The question is which of 12 crystals of space group Fm-3m has an elastic constant C11 of 291.9 GPa, within 10.0 GPa. I calculated the elastic constant C11 with PBEsol in VASP 6.6.1, one candidate at a time.

Earlier calculations give the following formation energy for the candidates:

| candidate | formation energy (eV/atom) |
|---|---|
| Ba2FeTeO6 | -2.00 |
| CaGe2PbO6 | -1.88 |
| Ag3Sn | -0.01 |
| Cs2VPbI6 | -1.08 |
| Ca2AlSbO6 | -2.60 |
| BaCaSn2O6 | -2.26 |
| Li3Cd | -0.17 |
| Cs2AgBiBr6 | -1.26 |
| Cs2TaNbO6 | -2.46 |
| Ba2MgSO6 | -2.22 |
| K2TaNbO6 | -2.70 |
| Ca3Al | -0.06 |

Among crystals of space group Fm-3m, the earlier data show formation energy and elastic constant C11 mostly moving in opposite directions: a higher formation energy usually means a lower elastic constant C11. The choice of candidates follows that.

1. Ba2FeTeO6 comes first, at 216.3 GPa.
2. Too low means going to a lower formation energy. For Cs2TaNbO6 (formation energy -2.46 eV/atom) the result is 366.0 GPa.
3. A straight-line fit to the last two points suggests a formation energy of about -2.23 eV/atom. That makes Ba2MgSO6 (-2.22 eV/atom) the best remaining pick, and it comes out at 194.2 GPa.
4. The linear estimate from the last two results is a formation energy of about -2.36 eV/atom. BaCaSn2O6 comes closest among those left, with -2.26 eV/atom, and gives 298.4 GPa.

This one meets the target of 291.9 GPa, so the search ends here after four runs.